Here we search for the biaxial strain in the (001) plane that gives FeCo6Pt7 (C2/m) a mean nearest-neighbour distance of 2.6253 Å, within 0.0020 Å, using PET-OMat-S in UPET. The choice is limited to 0, +1, +2 and +3 %, the only settings at which runs can be made.

The first run, at 0 %, gives 2.6593 Å. The first result, taken at an end of the range, was too high. That leaves settings on one side only, so we go on with +1 %, which yields 2.6487 Å. From the last two runs, a linear estimate puts the target at about +3.2 %. At +3 %, the nearest available setting, the result is 2.6262 Å. The result is within the tolerance, so no more runs are needed. The search took three runs.

Here are all the runs from this text, in the order they were carried out.

| strain (%) | mean nearest-neighbour distance (Å) |
|---|---|
| 0 | 2.6593 |
| 1 | 2.6487 |
| 3 | 2.6262 |